Tuning the volume per atom of LaNi2P2 (I4/mmm) through the strain along [110] under uniaxial stress

To find the strain along [110] under uniaxial stress at which LaNi2P2 (I4/mmm) has a volume per atom of 15.63 Å³, within 0.01 Å³, a series of PBE calculations was run in GPAW. Runs can be performed at -2, -1, 0, +1 and +2 %, and at no settings in between.

The search begins at 0 %, with a result of 15.58 Å³.

At this point the result is too low. It is known that stretching a crystal usually gives it more volume. This points the search toward +2 %, where the value is 15.68 Å³.

A linear estimate from the last two results places the target near +1.0 %, so the next run is at +1 %, the closest available setting. It yields 15.63 Å³.

The result lies within the tolerance, and the search is complete after three runs.